The aim is to find the biaxial strain in the (0001) plane at which the mean nearest-neighbour distance of K4HgP2 (R-3m) reaches 2.9111 Å, within 0.0005 Å. This is determined from AM05 calculations in SIESTA 5.4.2. Results can be obtained for 0, +0.8, +1.6 and +2.4 %, and for no setting in between or beyond.

Starting at +2.4 %, the result is 2.9146 Å.

The last result is too high. Given that stretching a crystal usually moves its atoms apart, the search moves to +1.6 %. This setting yields 2.9109 Å. This run is within the tolerance. No further settings are tried.